Finding the pressure that gives Sc3Si2N3O4 (I-4m2) a chosen lattice parameter c

Here the pressure serves as the setting to be tuned. The goal is a lattice parameter c of 18.32 Å for Sc3Si2N3O4 (I-4m2), within 0.01 Å, as calculated with PBEsol in Quantum ESPRESSO. The search is restricted to 0, 2.5, 5, 7.5 and 10 GPa, since runs are possible at these settings alone.

A first calculation is made at 0 GPa. It yields 18.38 Å.
It is known that pressure usually shortens the lattice parameters. With the current value too high, this fixes the side on which the next setting lies. The run at 5 GPa gave 18.26 Å.
The last two runs suggest, by a linear estimate, a setting of about 2.5 GPa. The closest available one is 2.5 GPa. It gives 18.32 Å.
This result lies within the tolerance, so the search ends here.